The aim of this search is to find the thickness of a film with (11-20) faces at which the minimum direct gap of ZnCdSeS (R3m) reaches 1.86 eV, within 0.02 eV. Each setting is checked by a calculation with PBE+D3(BJ) in GPAW. Structural relaxation was carried out earlier with PBEsol, and the relaxed structures served as input for these calculations. Calculations are limited to a fixed set of settings, namely 6, 8, 10 and 12 Å.

The first run, at 6 Å, gives 1.93 eV.

With the starting setting at the edge of what is available and its result above the target, the search can only proceed in one direction. It moves to 10 Å, where the calculation returns 1.66 eV.

The runs at 6 Å and 10 Å fall on either side of the target, so 8 Å is tried between them, giving 1.86 eV.

This meets the target within the allowed tolerance, and the search ends with three runs in total.